### A search among crystals that contain iridium for a given Fermi velocity

Which of 15 crystals that contain iridium has a Fermi velocity of 2.769 ×10⁵ m/s, within 0.200 ×10⁵ m/s? The Fermi velocity is calculated for one candidate at a time with PBEsol in GPAW 26.7.0.

The volume per atom of each candidate is known from earlier calculations. The table lists it.

\begin{tabular}{lr}
\hline
candidate & volume per atom (Å³) \\
\hline
Co2NiIr (P-6m2) & 11.7 \\
IrMo2 (fluorite) & 17.6 \\
TiAlCoIr (Pmmm) & 13.2 \\
IrW (CsCl type) & 15.2 \\
IrMo (WC type) & 14.5 \\
NiIrRu2 (P-6m2) & 12.9 \\
Ir2P (antifluorite) & 14.2 \\
TiCoNiIr (Pmmm) & 12.2 \\
IrMoSi (half-Heusler) & 16.3 \\
AlIr3 (Cu3Au type) & 13.9 \\
NbIr (P4/mmm) & 15.5 \\
GaCu2Ir (Heusler) & 12.9 \\
CoCuAgIr (P3m1) & 13.4 \\
Co2RhIr (Cm) & 12.2 \\
AlCo2Ir (Immm) & 12.1 \\
\hline
\end{tabular}

Earlier results for crystals that contain iridium show that a larger volume per atom mostly goes with a higher Fermi velocity. This guides the choice among the candidates.

The first calculation, for IrMo2, gives 3.759 ×10⁵ m/s. This is above the target. A candidate with a smaller volume per atom is needed, and IrMoSi (16.3 Å³) is chosen. It gives 3.842 ×10⁵ m/s. Against the rule of thumb, IrMoSi moved the result further from the target. The volume per atom alone does not settle it. The search continues. We are above the target. Next is NbIr, with a smaller volume per atom of 15.5 Å³. Its result is 6.216 ×10⁵ m/s. NbIr moved the result the wrong way despite its volume per atom. The volume per atom does not decide everything. The search continues. Because the result is too high, we choose TiCoNiIr next, whose volume per atom of 12.2 Å³ is smaller. Its value is 2.935 ×10⁵ m/s. This crystal meets the target of 2.769 ×10⁵ m/s. The search stops here.